The question is which of 13 crystals that contain selenium has a band gap within 0.100 eV of 2.349 eV. Calculations with MGGAC in VASP are made for one candidate after another. The structures were not relaxed at the level used here. They were relaxed beforehand with r2SCAN. For all candidates, the mean atomic mass is known in advance. It is listed in the following table.

```
candidate           mean atomic mass (u)
BeCd4Se5 (I-4)                        85
Al2Au2SeS3 (C2)                       78
PtSnSe4 (P2/m)                       105
Mg4BeSe5 (I-4)                        50
TlAgSe (Pnma)                        130
Zn2AlAgSe4 (I-42m)                    73
HgPbSe2 (P-4m2)                      141
Ge3Te2Se (I4/mmm)                     92
Hg2Pb2Te3Se (Fmm2)                   160
RhPSe (P2_13)                         71
Zn4BeSe5 (I-4)                        67
Bi2Se3 (R-3m)                        131
Pb3Te2Se (I4/mmm)                    159
```

Among crystals that contain selenium, a higher mean atomic mass mostly goes with a smaller band gap, as earlier results show. The search uses this to choose the next candidate.

The first candidate is PtSnSe4. Its band gap comes out as 0.000 eV.

Since the result is too low, Mg4BeSe5 is chosen next for its lower mean atomic mass of 50 u. It yields 4.245 eV.

A straight line through the last two results puts the target at a mean atomic mass of about 75 u. Of the crystals left, Zn2AlAgSe4 comes nearest (73 u) and gives 2.415 eV.

The target was 2.349 eV, and this result lies within the tolerance. This crystal is therefore the one that was sought.